Strain along [110] under uniaxial stress and the static permittivity of TaFeSb (half-Heusler)

Target: a static permittivity of 36.79 within 0.07 for TaFeSb (half-Heusler). Variable: strain along [110] under uniaxial stress. Calculations: PBE, VASP. Given: calculations can be carried out at -3, -1.5, 0, +1.5 and +3 % and at no intermediate or further setting.

First result, at +3 %, is 37.67.

Since the first run already sat at an end of the range and came out too high, every remaining candidate lies on one side of it. Next: +1.5 %. Result: 37.22.

By a straight line through the last two points, the target lies at about +0.1 %. Next run at 0 %, the nearest possible setting, gives 36.83.

That meets the target of 36.79 within the tolerance, so no further run is needed.

Summary of runs in the sequence carried out:

```
strain (%)  static relative permittivity
3                                  37.67
1.5                                37.22
0                                  36.83
```